The question is which biaxial strain in the (0001) plane brings the strain normal to the plane of Ti3Co3Si2Ge (P-62m) to 1.931 %, within 0.200 %. It is answered with MACE-MPA-0 in MACE 0.3.16. Values are available at -1.6, -0.8, +0.8 and +1.6 %. Other settings have no entries.

The first run, at −0.8 %, gives 1.022 %.

The value so far is too low. Since a crystal that is stretched in a plane usually gets thinner across it, the next run uses −1.6 %. It gives 2.065 %.

This is within the tolerance. The search ends here.